# Finding the biaxial strain in the (001) plane that gives VB (Cmcm) a target Fermi velocity

The question here is at which biaxial strain in the (001) plane the Fermi velocity of VB (Cmcm) reaches 3.89 ×10⁵ m/s, within 0.01 ×10⁵ m/s, and we answer it with PBE calculations in VASP 6.6.1. The settings open to us are -0.75, 0, +0.75 and +1.5 %, and no runs are possible in between.

The first run, at 0 %, gives 3.85 ×10⁵ m/s. Because the result is too low and the trend is not yet known, a second calculation follows at +1.5 %, with 3.75 ×10⁵ m/s. The linear estimate from the last two runs is about -0.60 %. The closest setting we can use is -0.75 %, which yields 3.89 ×10⁵ m/s. With that, the result sits within the tolerance of the target, and the search closes after three runs.